The Fermi velocity of SnAs (rock salt) depends on the strain along [001] under uniaxial stress. We look for the setting that gives 14.601 ×10⁵ m/s, within 0.020 ×10⁵ m/s. Each run uses PBEsol+SOC in Elk. We take the structures as relaxed with PBEsol. We restrict the search to the settings we can compute, which are -1, 0, +1 and +2 %.

Run one uses 0 % and yields 14.981 ×10⁵ m/s.

Too high. To find the direction we need a second point. At +2 % the result is 14.590 ×10⁵ m/s. The result is within the tolerance, so no further run is needed.